I looked for the pressure at which MoAsBr (R3m) has a volume per atom of 19.38 Å³, within 0.03 Å³. The runs used PBE+D3(BJ) in VASP. The calculations can only be done at 0, 0.5, 1 and 2 GPa, so those are the values to pick from.

First I tried 0 GPa. The result was 19.74 Å³.

The value so far is too high. We know that pressure lowers the volume per atom. So I tried 1 GPa next. It gives 19.39 Å³.

This lies within the tolerance of the target. The search took two runs.